For LuAl2BiO6 (Fm-3m), the goal is a density of 8.946 g/cm³ within 0.020 g/cm³, and PBE+D3(BJ) calculations in Quantum ESPRESSO 7.5 are used to find the pressure that achieves it. Runs were possible at 0, 3, 6 and 9 GPa and at no other settings, which limits the question to these points.

The first run, at 0 GPa, gives 8.701 g/cm³. The value so far was too low. Because pressure raises the density, the next run used 3 GPa, which gave 8.826 g/cm³. A straight line through the last two runs reaches the target at about 5.9 GPa. The nearest available setting is 6 GPa, which gives 8.944 g/cm³. This lies within the tolerance, so the search ends here.